Using PET-OMat-S in UPET 0.3.1, the density of 10 crystals that contain nitrogen is calculated one candidate at a time until one lies within 0.2 g/cm³ of 10.5 g/cm³. The following table lists the mean atomic mass of each candidate, which is already available.

| candidate | mean atomic mass (u) |
|---|---|
| Mo2N (P-31m) | 68.6 |
| Al2GaIn9N12 (P31m) | 55.2 |
| BeSiN2 (P3m1) | 16.3 |
| Ga3SbN2 (R3) | 59.8 |
| Sc2AlGaN4 (P-1) | 30.3 |
| HfInN2 (P4/nmm) | 80.3 |
| Zr3HfC3N (R3m) | 62.8 |
| ZrMoCN (R3m) | 53.3 |
| Hf3Ti4N7 (Immm) | 58.9 |
| Sc2AlGaIn2N6 (Cm) | 41.7 |

The choice is guided by earlier results for crystals that contain nitrogen, in which a higher mean atomic mass mostly coincides with a higher density.

The first candidate is Ga3SbN2, with a density of 5.4 g/cm³. The result falls short of the target. The next candidate therefore has a higher mean atomic mass: HfInN2 (80.3 u), which gives 10.6 g/cm³. The crystal matches the target value 10.5 g/cm³ within the tolerance, which ends the search.